Goal: find the pressure at which the band gap of Al2GaAs2P (P3m1) reaches 1.342 eV, within 0.008 eV. Calculations with revPBE in Quantum ESPRESSO 7.5 answer this. These calculations use structures previously relaxed with PBEsol. We can run at 0, 1.5, 3, 4.5 and 6 GPa, nothing in between.

The first run, at 0 GPa, gives 1.381 eV. First run at an end of the range: too high. Remaining settings all lie on one side, and 3 GPa is next, with 1.301 eV. A straight line through the last two runs reaches the target at about 1.5 GPa. The nearest available setting is 1.5 GPa, which gives 1.340 eV. Close enough to 1.342 eV, and the search stops here.